The target is a minimum direct gap of 3.52 eV for BiFeO3 (R3c), within 0.01 eV. We calculate with HSE06 in the unnamed code to locate the biaxial strain in the (10-10) plane that gives it. Runs are available at -2, -1, 0, +1 and +2 % and at no other setting.

Our first run uses +2 % and returns 3.67 eV.

The opening run at the edge of the range returns a value above the target. That leaves settings on one side only, and 0 % comes next, with a result of 3.57 eV.

The last two runs define a straight line that hits the target at about -1.0 %. We calculate at the nearest available setting, -1 %, which gives 3.52 eV.

This falls inside the tolerance, and no further run is needed.

We collect all runs in the following table, in the order in which they are made.

| strain (%) | minimum direct gap (eV) |
|---|---|
| 2 | 3.67 |
| 0 | 3.57 |
| -1 | 3.52 |